We want to find the share of Te replaced by Se at which BeCu2GeTe4 (I-4) has a lattice parameter a of 5.807 Å, allowing 0.020 Å either way. Each run is a calculation with HSE06 in VASP 6.6.1. Runs are available at 0, 25, 50, 75 and 100 % and at no other settings.

Starting at 0 %, the calculation returns 5.942 Å. The value from the first run, made at the end of the range, is too high. The remaining settings all lie on one side, so 25 % comes next. It yields 5.847 Å. Since the last step helped but fell short, the next run is at 75 %, further along. It gives 5.643 Å. Now the target is bracketed by 25 % and 75 %. A run at 50 %, between the two, gives 5.753 Å. The search ends without a match. The settings 25 % and 50 % sit next to each other, and the target of 5.807 Å falls between their results, yet both miss the tolerance. Of the two, 25 % comes closest with 5.847 Å. If we draw a straight line between the two results, it meets the target at roughly 36 %.